The minimum direct gap of LiSiNO (Pca2_1) as a function of strain along [010] under uniaxial stress

Calculations with PBE+D3 in Quantum ESPRESSO are used to answer one question: at which strain along [010] under uniaxial stress does LiSiNO (Pca2_1) reach a minimum direct gap of 5.668 eV, within 0.010 eV? These results rest on structures relaxed with PBE, which is another method than the one used here. Only a fixed set of settings can be run: -3.6, -2.4, -1.2 and 0 %.

Our first run is at −2.4 %. It yields 5.599 eV.

That is too low. One run does not show which way to go, so a second run follows at −3.6 %. It gives 5.664 eV.

This meets the target of 5.668 eV within the tolerance. The search took two runs.